This section looks for the biaxial strain in the (001) plane at which the volume per atom of HfNiGe2 (Pmc2_1) comes to 17.01 Å³ (to within 0.01 Å³). The calculations use PBE in CP2K. Calculations can be run only at the following settings: 0, +0.5, +1 and +1.5 %.

We begin at +0.5 %, which gives 16.85 Å³. The value so far is too low. Since stretching a crystal usually gives it more volume, the next setting to try is +1 %, which gives 16.93 Å³.

A straight line through the last two runs reaches the target at about +1.50 %. The nearest available setting is +1.5 %, which gives 17.01 Å³. Since this is close enough to 17.01 Å³, the search ends at this point.